Which strain along [0001] under uniaxial stress gives Lu (hcp) a density of states near the Fermi level of 1.687 states/eV per atom? The tolerance is 0.008 states/eV per atom. Runs with r2SCAN in the unnamed plane-wave code settle this. Runs are available only at the following settings: -2, -1, 0, +1 and +2 %.

At +2 % the result is 1.729 states/eV per atom. The first setting tried was the outermost one available. The value it produced was too high. Only one direction is left open. The next run uses +1 % and returns 1.686 states/eV per atom. The tolerance is met. The search is complete after two runs. A value of exactly 1.687 states/eV per atom is expected near +1.02 %, by interpolation between the runs.